Tuning the band gap of Pb2TeSe (R-3m) by pressure

Using VASP with PBEsol, runs at several values of the pressure are made until the band gap of Pb2TeSe (R-3m) is within 0.005 eV of 0.364 eV. Runs are available only at the following settings: 0, 0.5, 1 and 2 GPa.

The search starts at 2 GPa, which gives 0.310 eV. Since the first value, taken at one end of the available settings, was too low, the remaining candidates all lie on a single side. Next comes 0.5 GPa, and it gives 0.389 eV. A straight line through the last two runs reaches the target at about 0.97 GPa. The nearest available setting is 1 GPa, which gives 0.362 eV. That is within the tolerance, so the search ends here.